Using PBE+D3(BJ) in SIESTA, we search 9 crystals that contain gallium for one with a mean nearest-neighbour distance of 2.01 Å, allowing a deviation of 0.02 Å. Candidates are calculated one at a time. Before the search begins, the mean atomic mass is known for every candidate. The table lists these values.

```
candidate      structure  mean atomic mass (u)
GaInSb2              R3m                   107
Ga2TeSe              R3m                    87
AlGaO3                Cm                    29
GaAuCl4             C2/m                    68
Al2Ga2SbAs3           Cm                    67
AlGaIn2Sb2As2       Pmm2                    90
AlGa4As5             R3m                    68
GaAlAs2               Cm                    62
GaInO3               R-3                    47
```

In earlier results for crystals that contain gallium, the mean atomic mass and the mean nearest-neighbour distance mostly rise together, so a higher mean atomic mass points to a larger mean nearest-neighbour distance. This guides the choice.

The search starts with Ga2TeSe, which gives 2.53 Å. Since the result is above the target, we look for a lower mean atomic mass. AlGaO3, at 29 u, gives 1.84 Å. Drawing a straight line through the previous two points, the target should be near a mean atomic mass of 43 u. The nearest remaining candidate is GaInO3, at 47 u, which gives 2.01 Å. Since this is close enough to 2.01 Å, we have found the crystal and stop here after three runs.